We look for the pressure at which Cu4SiCO6 (C2) has a volume per atom of 14.05 Å³, within 0.10 Å³. The runs use PET-OMat-S in UPET. Calculations exist for 0, 2, 4 and 8 GPa and for no other settings.

A first calculation at 0 GPa returns 14.63 Å³. The current value is too high, and pressure lowers the volume per atom. We therefore try 4 GPa and get 13.49 Å³. From the last two runs, a straight line hits the target at roughly 2.0 GPa. At 2 GPa, the closest setting, the result is 14.05 Å³. The result meets the tolerance. We stop here.